Finding a suitable ionisation energy among films that contain chlorine

This page records a search among 13 films that contain chlorine for an ionisation energy of 6.815 eV (tolerance 0.100 eV). Each candidate was calculated individually with HSE06@PBE as implemented in GPAW. Structural relaxation was carried out beforehand with PBE, and the resulting structures were used without further change.

Earlier calculations provide the band gap for every candidate, as given in the following table.

```
candidate       crystal structure    film  band gap (eV)
KClO3(100)                   Pnma  20.7 Å           6.91
Ag2BrCl(11-20)               R-3m   8.1 Å           2.48
ZnCl2(110)                  I-42d   8.3 Å           5.19
Ca2NCl(11-20)               P-3m1   7.2 Å           1.77
Cs2PbCl6(110)               Fm-3m   3.8 Å           2.91
RbKCl2(110)                P4/mmm  16.4 Å           6.02
AgCl(001)               rock salt  11.2 Å           2.59
BiSeCl(001)                  Pnma  11.7 Å           2.35
CsTlBrCl(110)                P4mm   3.4 Å           4.12
RbNaICl(110)                 P4mm   6.5 Å           4.98
CsRbPtCl6(110)              F-43m  11.0 Å           3.32
Cd2P3Cl(001)                 C2/c  11.3 Å           0.42
BaClF(100)                 P4/nmm   8.9 Å           6.38
```

For films that contain chlorine, earlier results indicate that the ionisation energy is mostly higher where the band gap is larger. The choice of candidates follows this tendency.

The first candidate is Cs2PbCl6(110), whose ionisation energy comes out as 8.165 eV.

The next candidate is Cd2P3Cl(001), selected for its smaller band gap of 0.42 eV, since the previous value was too high. Its result is 5.446 eV.

The last two results define a straight line. It reaches the target at a band gap of about 1.67 eV. Among those left, Ca2NCl(11-20) is closest, at 1.77 eV, and gives 3.308 eV.

The result for Ca2NCl(11-20) does not follow the expected trend and moves away from the target. The band gap is therefore only a partial guide, and further candidates are considered. To raise the result, a candidate with a larger band gap is needed. AgCl(001), at 2.59 eV, gives 6.790 eV.

This is the crystal that was looked for, and the search concludes after four runs.